**Finding the strain along [0001] under uniaxial stress at which Ti4NbN5 (R-3m) has the desired mean nearest-neighbour distance**

For Ti4NbN5 (R-3m), the strain along [0001] under uniaxial stress is sought at which the mean nearest-neighbour distance equals 2.1008 Å to within 0.0007 Å. The calculations use LDA in VASP 6.6.1. Only the settings -1.5, 0, +1.5 and +3 % are available for runs.

At 0 %, the first calculation yields 2.0962 Å. The value obtained is too low. Physically, stretching a crystal usually moves its atoms apart. The search accordingly proceeds to +3 %, with a result of 2.1058 Å. From a straight line through the last two points, about +1.4 % is expected to meet the target. The nearest setting is +1.5 %, and it gives 2.1011 Å. This value meets the tolerance, and no further runs are needed.